Finding the biaxial strain in the (001) plane that gives TaGa3 (I4/mmm) a target minimum optical phonon frequency

We look for the biaxial strain in the (001) plane that brings the minimum optical phonon frequency of TaGa3 (I4/mmm) to 98 cm⁻¹, allowing a deviation of 3 cm⁻¹. Each run uses PBE in CP2K. We are restricted to runs at -1, 0, +1 and +2 %.

At +2 %, the first calculation gives 47 cm⁻¹. Next comes 0 %, which gives 99 cm⁻¹. It is chosen because the first run, made at the extreme setting, gave a value that was too low, so only settings on the opposite side are left to try.

With 99 cm⁻¹ at 0 %, the target is met. In all, two runs were needed. If we interpolate between the runs, exactly 98 cm⁻¹ corresponds to about +0.04 %.